## Matching a desired minimum direct gap within a set of crystals that contain indium

The question here is which of 15 crystals that contain indium has a minimum direct gap of 1.258 eV, within 0.200 eV. The minimum direct gap is calculated with r2SCAN in VASP 6.6.1, one candidate at a time.

For each candidate the formation energy is already known from earlier calculations. These values are collected below.

| candidate | structure | formation energy (eV/atom) |
|---|---|---|
| AlIn5SbAs5 | Pm | -0.38 |
| GaIn4As5 | I-4 | -0.40 |
| GaIn3O6 | R3 | -1.90 |
| ScGaIn2N4 | Pm | -0.66 |
| InAlN2 | I-42d | -0.87 |
| Al2InSbP2 | Cm | -0.45 |
| ScAlInN3 | Imm2 | -1.07 |
| Rb2KInF6 | Fm-3m | -2.99 |
| MgGaInO4 | R3m | -2.29 |
| Al2InAsP2 | Cm | -0.59 |
| Al7InN8 | Cmmm | -1.22 |
| Sc2GaInN4 | Cmmm | -1.07 |
| GaIn5N6 | P3m1 | -0.18 |
| LiInTe2 | R3m | -0.72 |
| Ba2NbInO6 | P4/mmm | -2.89 |

The choice is guided by a trend seen in earlier results for crystals that contain indium: a higher formation energy mostly comes with a smaller minimum direct gap.

We begin with Al7InN8, which gives 4.434 eV. This is too high, so we turn to a crystal with a higher formation energy: GaIn5N6, with -0.18 eV/atom. It gives 0.185 eV. From a linear estimate based on the last two candidates, a formation energy of about -0.44 eV/atom should meet the target. The nearest remaining crystal is Al2InSbP2, with -0.45 eV/atom, and its result is 1.390 eV. That settles the search: this crystal is the one that was looked for.